Screening crystals of two elements by mean nearest-neighbour distance

Which of 11 crystals of two elements has a mean nearest-neighbour distance of 2.66 Å, within 0.02 Å? Candidates are calculated one at a time with r2SCAN+rVV10 using the unnamed code.

The mean atomic mass is already known for each candidate. It is listed below.

```
candidate            mean atomic mass (u)
In2Co (P4/mmm)                      96.19
TiB2 (P6/mmm)                       23.16
NbCo2 (cubic Laves)                 70.26
AlRu5 (P-6m2)                       88.72
GeO (P4/nmm)                        44.31
InS (Pnnm)                          73.44
IrRu3 (P6_3/mmc)                   123.86
PbO2 (rutile)                       79.73
V7Ni (I4/mmm)                       51.91
NbSi2 (Cmcm)                        49.69
NiCu (R-3m)                         61.12
```

Among crystals of two elements, a higher mean atomic mass usually goes with a larger mean nearest-neighbour distance. The search uses this to pick the next candidate.

The search starts with InS. The result is 2.52 Å.

The last result is too low. A higher mean atomic mass should help, so AlRu5 (88.72 u) is calculated. It gives 2.62 Å.

A straight line through the last two results puts the target at a mean atomic mass of about 94.83 u. Of the crystals left, In2Co comes nearest, with 96.19 u. It gives 2.65 Å.

This crystal meets the target. No further candidates were checked.